Which of 11 crystals of space group C2/m has a density of 7.85 g/cm³, within 0.20 g/cm³? Candidates were calculated one at a time using SevenNet-0+D3(BJ) in SevenNet 0.13.0. The table below gives the known mean atomic mass for every candidate.

| candidate | mean atomic mass (u) |
|---|---|
| Na2Nb4O11 | 34.92 |
| Sc2SiGeO7 | 27.51 |
| Sc2Si2O7 | 23.46 |
| Si3GeO8 | 23.74 |
| GaTe | 98.66 |
| Si3SnO8 | 27.58 |
| YAl3N4 | 28.23 |
| H4C9N2O | 9.76 |
| Sc5GaN6 | 31.55 |
| Ba2TaBiO6 | 76.06 |
| Cd2HgF6 | 59.93 |

The candidates were ordered using a trend found in earlier results for crystals of space group C2/m: those with a higher mean atomic mass mostly had a higher density. The first candidate was Sc5GaN6, with a density of 4.81 g/cm³. To bring the value up, a higher mean atomic mass was needed. Cd2HgF6, at 59.93 u, was calculated and returned 7.20 g/cm³. The last two results, joined by a straight line, indicated a mean atomic mass of roughly 67.65 u. The next candidate was Ba2TaBiO6 (76.06 u), giving 7.92 g/cm³. This crystal matched the requirement, and the search ended after three runs.